### Maximum zone-centre phonon frequency without LO shift across crystals of three elements: search for a target value

Which of 12 crystals of three elements has a maximum zone-centre phonon frequency without LO shift of 215.65 cm⁻¹, within 20.00 cm⁻¹? The maximum zone-centre phonon frequency without LO shift is calculated with PET-OMat-S in UPET, one candidate at a time. The table below lists the mean atomic mass of each candidate, which is already known.

<table>
<tr><th>candidate</th><th>structure</th><th>mean atomic mass (u)</th></tr>
<tr><td>In2Ge2O7</td><td>C2/m</td><td>44</td></tr>
<tr><td>Ag2AuPd</td><td>P-6m2</td><td>130</td></tr>
<tr><td>Cu5Se2S3</td><td>R3m</td><td>57</td></tr>
<tr><td>Al2Cu3Ag3</td><td>Pmm2</td><td>71</td></tr>
<tr><td>Nb2Ru3N5</td><td>R-3m</td><td>56</td></tr>
<tr><td>ZrV3N4</td><td>Cmmm</td><td>38</td></tr>
<tr><td>TiMnRh2</td><td>Heusler</td><td>77</td></tr>
<tr><td>Ti3TaO8</td><td>Cmmm</td><td>38</td></tr>
<tr><td>HgZnTe2</td><td>P6_3mc</td><td>130</td></tr>
<tr><td>CsGeBr3</td><td>Pnma</td><td>89</td></tr>
<tr><td>Co10NiAg</td><td>P3m1</td><td>63</td></tr>
<tr><td>Zn5Te3Se2</td><td>R3m</td><td>87</td></tr>
</table>

The choice is guided by earlier results for crystals of three elements: where the mean atomic mass is higher, the maximum zone-centre phonon frequency without LO shift is mostly lower.

With ZrV3N4 as the starting point, the result is 631.85 cm⁻¹. Since the result exceeds the target, CsGeBr3 follows, with a higher mean atomic mass of 89 u, and yields 191.31 cm⁻¹. Drawing a straight line through the last two points suggests a mean atomic mass of roughly 86 u, so Zn5Te3Se2 (87 u) is next. It gives 218.28 cm⁻¹. With a result matching 215.65 cm⁻¹, this crystal is the one looked for. It took three runs.